Calculations with PBE+D3(BJ) in VASP 6.6.1 locate the biaxial strain in the (010) plane at which the density of Mo2SeS3 (Pmm2) comes to 5.56 g/cm³, accepting a deviation of 0.02 g/cm³. We compute this quantity only at 0, +1.2, +2.4 and +3.6 %.

The first run, at +3.6 %, gives 5.36 g/cm³. So far the value is too low. The known trend that stretching a crystal usually lowers its density points toward +2.4 %, and the run there produces 5.46 g/cm³. From a linear estimate, the target lies at about +1.2 %. The nearest setting we can use is +1.2 %, and it yields 5.57 g/cm³. The result meets the tolerance, and no further runs are needed.